### Which of the crystals that contain niobium has the volume per atom we want

The question is which of 13 crystals that contain niobium has a volume per atom of 11.62 Å³, within 0.20 Å³. I calculated the volume per atom for one candidate at a time, with HSE06 in the unnamed plane-wave code.

The candidates and their known mean atomic mass:

```
candidate  structure  mean atomic mass (u)
Zr2Nb4C3       P-3m1                 65.57
LaNbS4          C2/c                 60.01
Nb5VNi2        P-4m2                 79.11
Nb5Mo3        P4/mmm                 94.05
Nb4CN3          Fmm2                 53.21
NbRuGe         P-6m2                 88.87
NbAu2         P6/mmm                162.28
Nb2Pd         P4/nmm                 97.41
Hf5NbC3         P31m                113.49
NbO2        P4_2/mnm                 41.63
NbMoSi          Fmmm                 72.31
NbAl10W         P312                 45.55
BaNaNb2O6     P4/mmm                 44.21
```

For crystals that contain niobium, earlier results link the two properties. Those with a higher mean atomic mass mostly have a larger volume per atom. I picked candidates on that basis.

The search began with NbRuGe. That gives 15.13 Å³. That is too high. So the next candidate has a lower mean atomic mass: NbAl10W, at 45.55 u. It gives 15.60 Å³. With NbAl10W, the rule of thumb failed. Other factors besides mean atomic mass matter here. A candidate with a lower mean atomic mass should bring the value down. The next one is NbO2, whose mean atomic mass is 41.63 u, and it gives 11.61 Å³. That settles it, after three runs in total.